Calculations with PBEsol in CP2K 2026.2, made one candidate at a time, are used to find which of 13 crystals of three elements reaches a minimum direct gap of 3.24 eV, within 0.20 eV. Earlier calculations already give the formation energy of each candidate, as the table below shows.

<table>
<tr><th>candidate</th><th>structure</th><th>formation energy (eV/atom)</th></tr>
<tr><td>ZrSiO4</td><td>Cmmm</td><td>−2.96</td></tr>
<tr><td>CdPbSe2</td><td>P3m1</td><td>−0.41</td></tr>
<tr><td>SrZrO3</td><td>P4mm</td><td>−3.35</td></tr>
<tr><td>CsClO4</td><td>P4_2/nmc</td><td>−0.66</td></tr>
<tr><td>CsMgF3</td><td>cubic perovskite</td><td>−3.16</td></tr>
<tr><td>TaSN</td><td>C2/m</td><td>−0.96</td></tr>
<tr><td>Si2CN4</td><td>P2_1/m</td><td>−0.59</td></tr>
<tr><td>Cd3Te2Se</td><td>Imm2</td><td>−0.41</td></tr>
<tr><td>TaCuS3</td><td>Pnma</td><td>−0.87</td></tr>
<tr><td>Al6TeO12</td><td>R-3</td><td>−2.53</td></tr>
<tr><td>ZnGeO2</td><td>Cmc2_1</td><td>−1.19</td></tr>
<tr><td>In2SeS</td><td>Pmn2_1</td><td>−0.48</td></tr>
<tr><td>Cs2TeCl6</td><td>Fm-3m</td><td>−1.40</td></tr>
</table>

Among crystals of three elements, a higher formation energy has usually gone together with a smaller minimum direct gap. That pattern steers the search.

We start with In2SeS, which gives 1.17 eV.

To bring the value up, the next choice has a lower formation energy: Cs2TeCl6, at −1.40 eV/atom, giving 2.69 eV.

The result falls short, pointing to a crystal with a lower formation energy. We take Al6TeO12, at −2.53 eV/atom, and obtain 3.30 eV.

With that result, the search has found its crystal, after three runs.